This search looked for the biaxial strain in the (010) plane that brought the minimum direct gap of SiGe4SnN8 (C2/m) to 1.452 eV, with a tolerance of 0.040 eV, using PBE in GPAW. Calculations could be carried out only at -1.2, 0, +1.2 and +2.4 %.

The search began at 0 %, which gave 1.212 eV. The value was below the target. Since one run gave no direction, a second run followed at +2.4 %, giving 0.660 eV. The last two runs, joined by a straight line, pointed to about -1.0 %. At -1.2 %, the closest available setting, the result was 1.454 eV. With the result within the tolerance around the target of 1.452 eV, the search was complete after three runs.